A search was made for the strain along [0001] under uniaxial stress that brought the maximum zone-centre phonon frequency without LO shift of MgCdSeS (R3m) to 319 cm⁻¹, within 1 cm⁻¹, using calculations with PET-OMat-S in UPET. The calculations were restricted to -2.4, -1.2, 0, +1.2 and +2.4 %, and no other settings were available.

Starting at 0 %, the calculation gave a value of 323 cm⁻¹.

Being too high, the result called for a second run, since one run alone did not indicate the direction. At -1.2 %, the value was 327 cm⁻¹.

A linear estimate put the target at approximately +1.2 %. The closest setting that could be used was +1.2 %, where the result was 317 cm⁻¹.

Between the neighbouring settings 0 % and +1.2 % the value passed the target of 319 cm⁻¹, yet both results remained outside the tolerance. Setting +1.2 % gave the closest value, 317 cm⁻¹, and a straight line through the two results reached the target near +0.8 %.